Using PBEsol in GPAW 26.7.0, I searched for the strain along [100] under uniaxial stress at which ScAlN2 (P4/mmm) has a uniaxial stress of -10.0 GPa, within 0.9 GPa. The answer has to come from runs at -2, -1, +1 and +2 %, as I cannot run at any other setting.

At +2 %, the first run gives 8.4 GPa. So far the value is too high. Since more stretching needs more tensile stress, I moved to -1 %, which gives -4.6 GPa. A straight line through the last two runs reaches the target at about -2.2 %. The nearest setting available is -2 %, which gives -9.5 GPa. The result meets the target of -10.0 GPa within the tolerance, so the search ends after three runs.

The table below records every run, in the order in which I performed them.

```
strain (%)  uniaxial stress (GPa)
2                             8.4
-1                           -4.6
-2                           -9.5
```